**Matching a target density within a set of crystals of two elements**

This section searches 12 crystals of two elements for a density of 4.93 g/cm³ within 0.20 g/cm³. Each candidate is calculated in turn with PET-MAD-S 1.6 in UPET.

The mean atomic mass of each candidate is already known and appears in the following table.

\begin{tabular}{lrr}
\hline
candidate & structure & mean atomic mass (u) \\
\hline
YGa3 & P6\_3/mmc & 74.52 \\
Au2S & Pn-3m & 142.00 \\
TlCl & CsCl type & 119.91 \\
LaAg & CsCl type & 123.39 \\
BaO2 & Pa-3 & 56.44 \\
TiRu2 & I4\_1/amd & 83.34 \\
Ta3Sb & Pm-3n & 166.15 \\
SiGe3 & P-3m1 & 61.49 \\
Sn3N4 & I-43d & 58.88 \\
Mo2N & R-3m & 68.64 \\
Mg3P2 & P-3m1 & 26.97 \\
Ca2Sb & I4/mmm & 67.31 \\
\hline
\end{tabular}

For crystals of two elements, earlier results link a higher mean atomic mass to a mostly higher density, and the search relies on this link.

The first candidate is LaAg, and its density comes out as 7.49 g/cm³.

The value exceeds the target, so we move to TiRu2, whose mean atomic mass of 83.34 u is lower. It gives 9.66 g/cm³.

For TiRu2, the result departs from the target despite the rule of thumb. The mean atomic mass alone does not determine the outcome. Since the result is too high, the next candidate has a lower mean atomic mass. We choose Mg3P2 (26.97 u) and obtain 2.31 g/cm³.

A linear estimate from the last two results places the target near a mean atomic mass of 47.06 u. The nearest remaining candidate is BaO2 (56.44 u), which yields 4.91 g/cm³.

The value lies within the tolerance, so this is the crystal in question and no further candidates need checking.